**Selection of crystals that contain gadolinium with a given maximum atomic spin moment**

We search 11 crystals that contain gadolinium for a maximum atomic spin moment of 7.12 μB, within 0.01 μB, calculating one candidate at a time with r2SCAN in the unnamed code.

The volume per atom of each candidate, known from earlier calculations, is listed below.

| candidate | structure | volume per atom (Å³) |
|---|---|---|
| GdCd | CsCl type | 26.6 |
| Gd3GaO6 | R3 | 13.5 |
| LaGdPt2Bi2 | P-4m2 | 26.7 |
| Gd3GaO6 | Cm | 15.0 |
| GdYSc2O6 | Pmn2_1 | 12.4 |
| Gd2C | R-3m | 23.6 |
| GdGaO3 | R3c | 11.2 |
| GdNbO4 | I4_1/a | 12.8 |
| GdAl7Au3 | R-3c | 17.9 |
| GdLu4Y3O12 | Pm | 13.5 |
| LaGdV2O6 | P4/mmm | 11.6 |

Among crystals that contain gadolinium, a larger volume per atom has mostly gone with a larger maximum atomic spin moment in earlier results, and the search uses this as a guide.

For the first candidate, GdNbO4, the maximum atomic spin moment comes out as 6.94 μB.

This lies below the target. With its larger volume per atom of 23.6 Å³, Gd2C is calculated next and gives 7.18 μB.

This lies above the target. With its smaller volume per atom of 15.0 Å³, Gd3GaO6 (Cm) is calculated next and gives 6.90 μB.

The result falls short of the target. The next candidate therefore has a larger volume per atom: GdAl7Au3 (17.9 Å³), which gives 7.12 μB.

This result lies within the tolerance, so this crystal is the one looked for.